Which of 10 films that contain antimony comes to a surface energy of 0.39 J/m², within 0.01 J/m², is found by calculating the candidates one after another with PBEsol in GPAW. The table below gives the mean nearest-neighbour distance for each candidate, taken from earlier calculations.

| candidate | crystal structure | film | mean nearest-neighbour distance (Å) |
|---|---|---|---|
| Ga2BSb2As(100) | Imm2 | 4.0 Å | 2.23 |
| In3Sb2P(010) | Imm2 | 13.4 Å | 2.64 |
| Al3SbAs2(100) | Imm2 | 8.3 Å | 2.48 |
| RhSbS(001) | P2_13 | 6.0 Å | 2.37 |
| Ga3SbAs2(010) | Cc | 10.7 Å | 2.47 |
| BiSbTe2Se(010) | Cm | 4.3 Å | 2.71 |
| VGe2Sb(11-20) | R3m | 5.4 Å | 2.52 |
| Ga2InSbAs2(11-20) | P3m1 | 6.3 Å | 2.52 |
| Al2InSbAs2(100) | Imm2 | 8.4 Å | 2.51 |
| Ga4SbAs3(010) | Cm | 6.1 Å | 2.47 |

Among films that contain antimony, a larger mean nearest-neighbour distance has mostly gone together with a lower surface energy in earlier results, and the search makes use of this.

1. For Al2InSbAs2(100), tried first, the surface energy is 0.61 J/m².
2. The last result lies above the target, which calls for a larger mean nearest-neighbour distance. The candidate In3Sb2P(010), at 2.64 Å, yields 0.45 J/m².
3. Joining the last two results with a straight line points to a mean nearest-neighbour distance near 2.69 Å. The closest remaining candidate is BiSbTe2Se(010), at 2.71 Å, which yields 0.28 J/m².

That is where the search ends without a match. Judging by the results so far and the rule that guided the search, the crystal we are after should have a mean nearest-neighbour distance between 2.64 Å and 2.71 Å, yet none of the candidates not yet tried falls in that range. The closest result, 0.45 J/m², came from In3Sb2P(010).